# Finding the pressure at which Mg2Zn5O7 (R3m) reaches a chosen minimum direct gap

This part asks at which pressure the minimum direct gap of Mg2Zn5O7 (R3m) comes to 0.987 eV, with a tolerance of 0.007 eV. To answer this, calculations were run with PBEsol in VASP. Only a fixed set of settings is available for the runs, namely 0, 4, 8, 12 and 16 GPa.

The search starts at 0 GPa, where the result is 0.931 eV. Since the first result was too low and it came from the setting at the very end of the range, the search had to move in the only direction left. This led to 8 GPa, which gave 1.007 eV. The results at 0 GPa and 8 GPa are on either side of the target. The next run is therefore at 4 GPa, between them, and gives 0.971 eV. In the end, no setting meets the tolerance. The target of 0.987 eV is bracketed by the neighbouring settings 4 GPa and 8 GPa, of which 4 GPa is closer, giving 0.971 eV. If the result changes linearly between them, the target would be reached at about 5.8 GPa.